# Searching crystals of four elements for a target band gap

Which of 11 crystals of four elements has a band gap of 0.50 eV, within 0.09 eV? To find out, we calculate the band gap with TPSS in VASP for one candidate after another. The structures used here are not relaxed with the same method. They were relaxed earlier with PBEsol. The following table lists the known mean atomic mass of each candidate.

| candidate | mean atomic mass (u) |
|---|---|
| GaB3P2N2 (P3m1) | 24.01 |
| MgZnCd2O4 (Amm2) | 47.31 |
| GaInSbN (R3m) | 80.08 |
| AlGaIn2O6 (R3) | 42.23 |
| HgPbSeS (P3m1) | 129.71 |
| Ta2Nb2VN5 (Imm2) | 66.87 |
| TiRuBi2O6 (C2/m) | 66.29 |
| LaLuAl2O6 (I-42m) | 46.38 |
| GaAuTeSe (R3m) | 118.32 |
| Li2Ta2PbO7 (I4/mmm) | 57.91 |
| Fe2CoMo3B3 (Amm2) | 54.54 |

We rely on a trend seen in earlier results for crystals of four elements. Those with a higher mean atomic mass mostly have a smaller band gap.

Starting with Ta2Nb2VN5, we obtain 0.00 eV. Since the value falls short of the target, Fe2CoMo3B3 was taken next because of its lower mean atomic mass of 54.54 u. The result is 0.00 eV. The value lies below the target. The next candidate, AlGaIn2O6, has a lower mean atomic mass of 42.23 u and yields 2.19 eV. From a linear estimate based on the last two results, the target should lie at a mean atomic mass of roughly 51.73 u. We take MgZnCd2O4, whose mean atomic mass of 47.31 u is nearest, and get 0.47 eV. This is the crystal we were looking for, and the search ends here.